Finding the share of Ru replaced by Ir that gives Al6NiRh3Ru2 (Pmmm) a chosen density

The density of Al6NiRh3Ru2 (Pmmm) should come to 8.074 g/cm³, within 0.090 g/cm³. The question is which share of Ru replaced by Ir achieves this. Runs with SevenNet-l3i5 in SevenNet 0.13.0 are used to find out. The search is limited to 0, 25, 50, 75 and 100 %. Runs cannot be made at any other setting.

The first run is at 50 %. It gives 8.511 g/cm³. That is too high. The direction is not yet known. A second run goes at 100 %. It gives 9.421 g/cm³. A straight line through the last two runs reaches the target at about 26 %. The nearest available setting is 25 %. It gives 8.059 g/cm³. The result meets the target of 8.074 g/cm³ within the tolerance. The search stops after three runs.